We look for the biaxial strain in the (001) plane that brings the volume per atom of SnS (Cmcm) to 25.590 Å³. A deviation of 0.080 Å³ is allowed. The method is r2SCAN, in VASP. The available settings are 0, +1, +2 and +3 %, and no others.

Start at 0 %. The result is 24.648 Å³. So far the value is too low. Since stretching a crystal usually gives it more volume, we move to +1 %. The result is 25.016 Å³. Draw a straight line through the last two results. It meets the target near +2.6 %. So the next run is at +3 %, which gives 25.764 Å³. Between +1 % and +3 % the target is crossed. The next setting is +2 %. It gives 25.384 Å³. No setting meets the target. The settings +2 % and +3 % are neighbours, and 25.590 Å³ lies between their results. Neither is close enough. The nearest is +3 %, which gives 25.764 Å³. Linear interpolation puts the target at about +2.5 %.